Among 13 crystals that contain sulfur, one with a band gap of 3.74 eV, within 0.10 eV, was sought. Candidates were calculated one after another with PBE0@PBE, using GPAW. Before these calculations, all structures had been relaxed with PBEsol.

Each candidate's mean atomic mass had been known before the search and is given here.

```
candidate            mean atomic mass (u)
NaHS (Pbcm)                         18.69
Cd5SnSe4S2 (P3m1)                   88.40
Mg5TeS4 (I4/m)                      37.74
Na2S (antifluorite)                 26.01
Zn2CdS3 (P6_3mc)                    56.56
Zn3HgS4 (Pm)                        65.62
Zn5PbS6 (P3m1)                      60.54
PtSnS4 (Imma)                       73.67
LaNbPb2S3O3 (Pmm2)                  79.04
Na4Mg2SeS3 (Fmm2)                   31.57
Sb4SeS5 (P2_1/m)                    72.63
ZrCdAu6Se3S3 (R3)                  122.75
Mg2Zn2Se3S (P3m1)                   56.04
```

The choice of candidates followed earlier results for crystals that contain sulfur, in which a higher mean atomic mass mostly came with a smaller band gap.

PtSnS4 was calculated first. Its band gap was 2.26 eV. Since the value fell short of the target, the next candidate was Na4Mg2SeS3, with a lower mean atomic mass of 31.57 u. Its result was 4.31 eV. The straight line through the last two points reached the target at a mean atomic mass near 43.28 u. The next candidate was therefore Mg5TeS4, whose mean atomic mass is 37.74 u. It gave 3.68 eV. This crystal matched the target of 3.74 eV, and the search was ended after three runs.